This section searches 15 crystals that contain lithium for a crystal with a Young's modulus of 176 GPa, allowing a deviation of 7 GPa. Calculations with PET-OMat-S in UPET are carried out for one candidate after another.

For each candidate, the volume per atom has already been calculated. These values are given in the table that follows.

| candidate | structure | volume per atom (Å³) |
|---|---|---|
| K2LiFeH6 | P4/mmm | 11.9 |
| NaLiPd6 | C2/m | 15.4 |
| Li3Hf2Ir3B | R3m | 13.9 |
| BaLi2Se2 | I4/mmm | 23.5 |
| CaLi3MnP3 | R-3 | 18.0 |
| LiCuHgI4 | P222 | 36.4 |
| Li4YNbN4 | P2/m | 10.5 |
| NaLiHfWO6 | R3 | 11.9 |
| Li2AlGaTe4 | I-4 | 30.7 |
| LiFe3Co3Ge4 | R3m | 12.6 |
| Li3Cu5 | P3m1 | 12.6 |
| LiAg | CsCl type | 16.1 |
| Li2CrTe2 | P-4m2 | 26.6 |
| Li2VAlO4 | Pmmn | 10.2 |
| LiFe3Co3Si3Ge | R3m | 11.8 |

Among crystals that contain lithium, a larger volume per atom has mostly gone with a lower Young's modulus in earlier results, and the search makes use of this. The calculation for NaLiPd6, the first candidate, gives 99 GPa. This is too low, so the next candidate should have a smaller volume per atom: Li4YNbN4, with 10.5 Å³. It gives 228 GPa. The result lies above the target, so the search turns to Li3Hf2Ir3B, whose volume per atom of 13.9 Å³ is larger. Its calculated value is 171 GPa. That result is within the tolerance, so this is the crystal that was sought.